## Target lattice parameter a of MnMoN2 (P-6m2) and the pressure that yields it

We search for the pressure at which the lattice parameter a of MnMoN2 (P-6m2) reaches 2.798 Å within 0.002 Å, using PBEsol calculations in the unnamed plane-wave code. The available settings are limited to 0, 3, 6, 9 and 12 GPa.

Our starting point is 0 GPa, with a result of 2.816 Å.

So far the result is too high. From physics, pressure usually shortens the lattice parameters. This points to 6 GPa, and the run gives 2.799 Å.

This satisfies the tolerance, and the search concludes.